Exercise: screening crystals of three elements for a chosen c-axis lattice thermal conductivity at 300 K

Among 11 crystals of three elements, which one has a c-axis lattice thermal conductivity at 300 K of 74 W/(m K), within 1 W/(m K)? I find out with PBEsol calculations in VASP, one crystal at a time.

The table below lists the transverse speed of sound of each candidate, taken from earlier calculations.

```
candidate  structure  transverse speed of sound (km/s)
CaMgO2          R-3m                              4.98
MgZn2O3        P-3m1                              3.71
NaCoO2          R-3m                              4.27
BNO4             I-4                              5.65
NaSrP          P-62m                              3.11
Zn3Te2S         P3m1                              2.18
BAsO4            I-4                              3.37
CaBe2As2       P-3m1                              3.48
MgCdTe2        I-42d                              1.62
Sr2PI           R-3m                              2.17
InCuO2      P6_3/mmc                              2.39
```

Earlier results for crystals of three elements show that those with a higher transverse speed of sound mostly have a higher c-axis lattice thermal conductivity at 300 K. I use this to choose the next candidate.

For NaCoO2, the first candidate, I get a c-axis lattice thermal conductivity at 300 K of 13 W/(m K). The result is below the target. I therefore choose BNO4, with a higher transverse speed of sound of 5.65 km/s, and get 74 W/(m K). This is the crystal I was after, which ends the search.